At which biaxial strain in the (0001) plane does the mean nearest-neighbour distance of ScInN2 (P3m1) reach 2.1032 Å, within 0.0008 Å? This is answered here by calculations with PBEsol in VASP. For reference, the available settings are -1.5, -0.75, 0, +0.75 and +1.5 %, and no others.

We begin at 0 %, which gives 2.1106 Å. The value so far is too high. Since stretching a crystal usually moves its atoms apart, the next run moves to -1.5 %, which gives 2.1026 Å. The value is now close enough to 2.1032 Å, and the search ends after two runs. By interpolation, the value would equal 2.1032 Å at about -1.387 %.